### The pressure at which ZrRuSi (P-62m) reaches a target lattice parameter c

We search for the pressure that sets the lattice parameter c of ZrRuSi (P-62m) to 3.5949 Å within 0.0040 Å. Each run uses PBEsol in GPAW 26.7.0. Calculations are available only at 0, 3, 6 and 12 GPa.

Our first run uses 6 GPa and returns 3.6298 Å. The current result is too high. It is known that pressure usually shortens the lattice parameters. This points to 12 GPa, which yields 3.5947 Å.

The target, 3.5949 Å, is thus met within the tolerance. In total the search took two runs. An interpolation between the runs places exactly 3.5949 Å near 11.97 GPa.